Using VASP 6.6.1 with PBEsol, we calculate the effective hole mass of 14 crystals that contain barium one by one until one comes to 0.738 mₑ, within 0.040 mₑ.

For each candidate, the minimum direct gap is known from earlier calculations and is shown below.

| candidate | minimum direct gap (eV) |
|---|---|
| Ba2Ca3As2O2 (I4/mmm) | 1.09 |
| BaSrCl4 (P4/mmm) | 5.03 |
| BaCaO2 (P-6m2) | 2.79 |
| Ba3ZnP2O (P4/mmm) | 0.40 |
| BaMgSO (Cmcm) | 2.51 |
| BaCaMg4Sb4 (P2/m) | 0.78 |
| BaW2S6 (C2/m) | 0.82 |
| BaZrHfPbO6 (I-4) | 3.42 |
| Ba3Si2 (P4_32_12) | 0.42 |
| Ba3HfTi2O9 (P-3m1) | 2.30 |
| BaCaHf2O6 (I-42m) | 4.08 |
| BaZrN2 (P4/nmm) | 0.94 |
| BaHfFe2O6 (R3) | 0.89 |
| BaHfAl2O6 (I-42m) | 3.40 |

Candidates are chosen using a trend seen in earlier results for crystals that contain barium. Those with a larger minimum direct gap mostly show a larger effective hole mass.

The first candidate is BaSrCl4, and its effective hole mass comes out as 1.079 mₑ.

This is too high, so the next candidate has a smaller minimum direct gap: BaCaHf2O6, with 4.08 eV. It gives 1.232 mₑ.

Contrary to the rule of thumb, the result for BaCaHf2O6 is further from the target. So the minimum direct gap does not fully determine the outcome. The search goes on. Since the value is above the target, we turn to BaMgSO, with a smaller minimum direct gap of 2.51 eV. It returns 0.748 mₑ.

The result is close enough to 0.738 mₑ, and this crystal completes the search.